Aim of this experiment: find the pressure that brings the maximum zone-centre phonon frequency without LO shift of Na2AlBC2 (P-6m2) to 1015 cm⁻¹ (tolerance 3 cm⁻¹). Method: PBEsol, as implemented in GPAW 26.7.0. Keep in mind that calculations are possible at 0, 2, 4 and 6 GPa and at no other settings.

Run 1 is made at 0 GPa. Result: 955 cm⁻¹. We started at the edge of the range of settings, and the value obtained there falls short of the target. This leaves only one side open. The second step therefore takes 4 GPa, and the calculation returns 997 cm⁻¹. Drawing a straight line through the last two results, we expect the target near 5.7 GPa. The closest setting we can use is 6 GPa. It gives 1014 cm⁻¹. That is close enough to the target, and no further run is needed.